# The electron affinity of sheets that contain sulfur: a search for a target value

We search among 14 sheets that contain sulfur for one whose electron affinity equals 5.52 eV to within 0.09 eV. Each candidate is calculated in turn, using LDA in SIESTA. Before the search begins, it helps to recall the band gap of each candidate, which earlier calculations have already provided. These values are given in the following table.

| candidate | form | band gap (eV) |
|---|---|---|
| SnS2 | 2 layers | 1.225 |
| Ga6Se5S | single layer | 2.272 |
| ScBiS3 | single layer | 1.940 |
| VReS4 | single layer | 1.368 |
| PdPtS4 | single layer | 1.148 |
| Sc2Pb2S5 | single layer | 0.426 |
| MoS2 | turned 180°, S over Mo | 1.126 |
| PtSeS | single layer | 1.380 |
| Al2SeS | single layer | 1.997 |
| TiSn2S6 | single layer | 0.407 |
| HfS2 | 2 layers | 0.874 |
| Ga2SeS | single layer | 2.399 |
| Sn4Se5S3 | single layer | 0.746 |
| In4Te2SeS | single layer | 1.504 |

For sheets that contain sulfur, earlier results suggest that the band gap and the electron affinity tend to move in opposite directions: a larger band gap mostly comes with a smaller electron affinity. This guides the choice of candidates.

The search begins with Ga2SeS, which yields 3.68 eV. Being below the target, the result points toward a smaller band gap, so we calculate HfS2 (0.874 eV) and find 5.50 eV. With that, the search is over, since this crystal matches the target within the tolerance after two runs.